PET-MAD-S 1.6 calculations with UPET 0.3.1 locate the biaxial strain in the (001) plane giving Si2GeN4 (P2_1/m) a strain normal to the plane of 0.6 % (tolerance 0.1 %). The accessible settings are restricted to -1.6, -0.8, +0.8 and +1.6 %.

The first run, at +1.6 %, gives -1.2 %.

The current value is too low, and a crystal that is stretched in a plane usually gets thinner across it. The search therefore moves to +0.8 %, with -0.6 %.

From a straight line through the last two points, the target lies near -0.80 %. The run at -0.8 %, closest to it, yields 0.6 %.

This is within tolerance of the target, and no further runs are needed.